The search concerns YInN2 (R-3m) and asks which pressure brings its electronic permittivity to 8.767, within 0.008. The answer is obtained from PBEsol calculations in VASP 6.6.1. Calculations are available only at 0, 1.5, 3 and 4.5 GPa.

The search begins at 3 GPa, where the result is 8.708. The value is lower than the target. To establish which way to proceed, a second calculation is performed at 0 GPa, which yields 8.825. The last two results, joined by a straight line, point to about 1.5 GPa. The nearest available setting is used, at 1.5 GPa, and gives 8.764. This is within the tolerance of the target, and the search ends here.